The task in this exercise is to find the biaxial strain in the (001) plane that brings the volume per atom of KMgF3 (cubic perovskite) to 12.489 Å³, to within 0.030 Å³, using MS2 as implemented in GPAW. Calculations are available only at the following settings: -1.6, -0.8, 0, +0.8 and +1.6 %.

To start, we try 0 %, which gives 12.636 Å³.

Recall that stretching a crystal usually gives it more volume. The value so far being too high, the next run takes -0.8 %, and the result is 12.492 Å³.

We have reached the target of 12.489 Å³ within the tolerance, so we stop.